The task in this entry is to find the biaxial strain in the (001) plane at which the density of MnCo2Si (Heusler) comes to 7.480 g/cm³, with a tolerance of 0.009 g/cm³. I use PET-OMat-S in UPET 0.3.1. For this question I am restricted to runs at -1.6, -0.8, 0, +0.8 and +1.6 %.

I start at +1.6 % and obtain 7.382 g/cm³. With the value too low at this point, I use the fact that stretching a crystal usually lowers its density. Accordingly I run +0.8 % next, which gives 7.431 g/cm³.

On a straight line through the last two runs the target lies at about 0.00 %, so I go to 0 %, the nearest setting on offer. It gives 7.476 g/cm³. This is within the tolerance, so I stop here.

The table below gathers every run from this entry, in the order I carried them out.

| strain (%) | density (g/cm³) |
|---|---|
| 1.6 | 7.382 |
| 0.8 | 7.431 |
| 0 | 7.476 |